This section finds the thickness of a film with (0001) faces that gives MgSnO3 (R-3) an electron affinity of 2.84 eV. The tolerance is 0.04 eV. HSE06@PBE calculations in GPAW are used. The geometries used here come from a prior PBEsol relaxation. Only the settings 4.7, 9.4, 14.1 and 18.8 Å can be used.

A first calculation at 18.8 Å yields 2.94 eV. The first run was at an end of the available range, and the result came out too high. This leaves settings on one side only. The next choice is 14.1 Å, which gives 2.85 eV. This is within the tolerance, so the search ends.